The aim is to find, among 13 crystals of three elements, one with a band gap of 4.56 eV, give or take 0.20 eV. Candidates are calculated one by one with HSE03 in VASP. The structures used here had been relaxed beforehand with a different method, PBEsol. The table below gives the known mean atomic mass of each candidate.

```
candidate     structure  mean atomic mass (u)
YPtBi      half-Heusler                164.32
LiBeSb           P6_3mc                 45.90
MgSnSe2           P-6m2                 75.24
K4ZnP2             R-3m                 40.53
ZrNiGe     half-Heusler                 74.18
LiNbO3              R3c                 29.57
Li3SbS3             R-3                 34.11
ScAgO2         P6_3/mmc                 46.21
TiSnS4              I-4                 49.14
Al2CdS4             I-4                 42.09
CsAu2Br3           Cmcm                127.76
Sr3NCl3           Pm-3m                 54.75
ScInN2             P3m1                 46.95
```

In earlier results for crystals of three elements, a smaller band gap mostly came with a higher mean atomic mass, so the mean atomic mass serves as a guide.

1. We start with TiSnS4. Its band gap comes out at 1.73 eV.
2. Too low, so the next pick has a lower mean atomic mass. That is LiNbO3, at 29.57 u, and it comes out at 4.70 eV.

This crystal meets the target, so the search is done.